The aim is to find which of 10 crystals of four elements has a longitudinal speed of sound of 8.1 km/s, within 0.2 km/s. The longitudinal speed of sound is calculated for one candidate at a time with PET-OMat-S in UPET 0.3.1.

For each candidate, the volume per atom from earlier calculations is given below.

```
candidate	volume per atom (Å³)
NbMoCN (P3m1)	10.90
YAl2InN4 (Pm)	13.44
Al2In4Sb3As3 (P3m1)	30.90
ErYGaCd (F-43m)	24.15
LaScAl2O6 (P-3m1)	12.11
Si8Ge2SnC (Cm)	20.00
PtIrRuMo3 (Amm2)	15.05
Nb3Co6NiW3 (Cm)	13.28
Fe3CoNiPd (Cm)	12.15
ScAl2GaN4 (Cm)	11.90
```

The candidates are crystals of four elements. For such crystals of four elements, earlier results link a larger volume per atom with a lower longitudinal speed of sound in most cases. The choice relies on this link.

The first calculation, for Nb3Co6NiW3, yields a longitudinal speed of sound of 5.5 km/s. The result is too low, so the next candidate has a smaller volume per atom: NbMoCN, at 10.90 Å³. It gives 8.0 km/s. The value falls inside the tolerance. This is the crystal the search was for.